Let's find the biaxial strain in the (100) plane at which the band gap of PbBiClO2 (Cmcm) hits 1.869 eV, within 0.010 eV. We use VASP with PBEsol for each run. The settings we can run are -3, -2, -1 and 0 %, and those are the only ones available to us.

At 0 %, our first calculation comes out at 1.926 eV. Starting at the edge of the available settings gave a value above what we want. Nothing lies past that edge, so the search can only continue inward, with -1 %. That run gives 1.894 eV. A straight line through the two most recent points crosses the target at about -1.8 %. Running at the nearest setting, -2 %, gives 1.839 eV. No setting hits the target here. The neighbours -2 % and -1 % bracket 1.869 eV, yet both miss by more than the tolerance. The nearest result comes from -1 %, at 1.894 eV, and a straight line between the two puts the crossing near -1.5 %.

For reference, the table collects all of those runs in sequence.

| strain (%) | band gap (eV) |
|---|---|
| 0 | 1.926 |
| -1 | 1.894 |
| -2 | 1.839 |